With PBEsol in GPAW 26.7.0, the formation energy of 10 crystals that contain tantalum is calculated in turn to find one within 0.080 eV/atom of −1.960 eV/atom.

For all candidates the mean atomic mass is known beforehand:

\begin{tabular}{lrr}
\hline
candidate & structure & mean atomic mass (u) \\
\hline
TaWSiC & C2/m & 101 \\
TaV3B4 & P-1 & 47 \\
Ta3NbN4 & Imm2 & 86 \\
TaNO & C2/m & 70 \\
TaAl & CsCl type & 104 \\
Li2HfTa & Pmm2 & 93 \\
Zr2TiTaN2 & Amm2 & 73 \\
Na2TaNbO6 & P4/m & 42 \\
TiTaCo6 & P4/mmm & 73 \\
TaNbC2 & P3m1 & 74 \\
\hline
\end{tabular}

Among crystals that contain tantalum, a higher mean atomic mass mostly goes with a higher formation energy, according to earlier results. The search uses this.

First comes Zr2TiTaN2, which gives −1.299 eV/atom.

This is more than the target, which points toward a lower mean atomic mass. TaNO, with 70 u, gives −1.944 eV/atom.

This is the crystal that was looked for, and the search ends.